Which biaxial strain in the (001) plane gives LaCo2Ge2 (I4/mmm) a density of 8.090 g/cm³, to within 0.006 g/cm³? This is determined by calculations with WC in SIESTA 5.4.2. Runs are possible at -2.25, -1.5, -0.75 and 0 % only.

The first run, at 0 %, gives 8.002 g/cm³.
The result so far is too low, and stretching a crystal usually lowers its density. This points to -0.75 %. Result: 8.046 g/cm³.
A linear estimate from the last two runs puts the target near -1.50 %. The next run is at -1.5 %, the closest setting available, and gives 8.086 g/cm³.
That meets the target of 8.090 g/cm³. Search complete.